**A crystal with a chosen Fermi velocity from among crystals of space group I4/mmm that contain gallium**

We seek, among 9 crystals of space group I4/mmm that contain gallium, a crystal with a Fermi velocity of 15.6 ×10⁵ m/s to within 0.4 ×10⁵ m/s. Each candidate is calculated in turn with PBE, using VASP.

For each of the candidates, the mean nearest-neighbour distance has been determined in previous calculations. The values are as follows.

| candidate | mean nearest-neighbour distance (Å) |
|---|---|
| Ga | 2.982 |
| Al2Ga | 2.857 |
| Mn3Ga | 2.590 |
| NbGa3 | 2.705 |
| AlGa3 | 2.944 |
| GaCu2 | 2.576 |
| TiGa3 | 2.688 |
| ZrGa3 | 2.770 |
| TiGa2 | 2.777 |

The candidates are chosen with a rule drawn from earlier results for crystals of space group I4/mmm that contain gallium, in which those with a larger mean nearest-neighbour distance have mostly shown a higher Fermi velocity.

For the first candidate, ZrGa3, the Fermi velocity is found to be 7.2 ×10⁵ m/s.

To raise the result, a crystal with a larger mean nearest-neighbour distance is chosen, namely Ga at 2.982 Å, and it yields 15.6 ×10⁵ m/s.

This meets the target 15.6 ×10⁵ m/s within the tolerance, and the search among the crystals concludes after two runs.